The share of Lu replaced by In is sought at which LuGaO3 (R3) has a mean nearest-neighbour distance of 2.0055 Å, to within 0.0005 Å. The mean nearest-neighbour distance is calculated with PBEsol using the unnamed code. Calculations are available only at the following settings: 0, 25, 50, 75 and 100 %.

The first run, at 50 %, gives 2.0086 Å. Being too high, and with the direction not yet known from one run, the result calls for a second run at 100 %. This gives 2.0024 Å. A straight line through the last two runs reaches the target at about 75 %. The nearest available setting is 75 %, which gives 2.0055 Å. This is within the tolerance, and the search was stopped after three runs.

The following table summarizes every run described in the text, in the sequence in which it was performed.

| share replaced (%) | mean nearest-neighbour distance (Å) |
|---|---|
| 50 | 2.0086 |
| 100 | 2.0024 |
| 75 | 2.0055 |